For Zr3Hf2O10 (R-3m), the question is which pressure yields a minimum direct gap of 3.831 eV, within 0.007 eV. The answer is sought through PBE calculations performed with CP2K 2026.2. Calculations are available only at the following settings: 0, 2.5, 5, 7.5 and 10 GPa.

Starting at 0 GPa, the value obtained is 3.791 eV. An extreme setting was used for the first run, and the resulting value fell short of the target. The remaining settings all lie on one side of it. Of these, 5 GPa came next and gave 3.861 eV. From the last two runs, a linear estimate puts the target at approximately 2.9 GPa. The nearest setting that can be used is 2.5 GPa, which gives 3.827 eV. With this result inside the tolerance, the search stops.